# Adjusting pressure to reach a set band gap for BaO (NiAs type)

Calculations with PBEsol in VASP serve to determine the pressure at which BaO (NiAs type) reaches a band gap of 2.31 eV, within 0.01 eV. Calculations can be carried out only at the following settings: 0, 4, 8, 12 and 16 GPa.

Starting at 0 GPa, the result is 2.43 eV. With the first run at the end of the available range and its result too high, all remaining candidates lie on one side. 8 GPa is tried next and gives 2.31 eV. The search is complete, since this value is within the tolerance.